We seek the biaxial strain in the (010) plane at which FeNiP (Pm) has a density of 7.35 g/cm³, to within 0.01 g/cm³, and we use PBE in VASP to find it. We can run the calculation only at -2, -1, 0, +1 and +2 %.

We start the search at -2 %, which gives 7.42 g/cm³. The value so far is too high. Since stretching a crystal usually lowers its density, the next run moves to 0 %, which gives 7.28 g/cm³. From a linear estimate through the last two points, the target lies at about -1.0 %. At -1 %, the closest available setting, the calculation gives 7.35 g/cm³. The value falls within the tolerance, which concludes the search.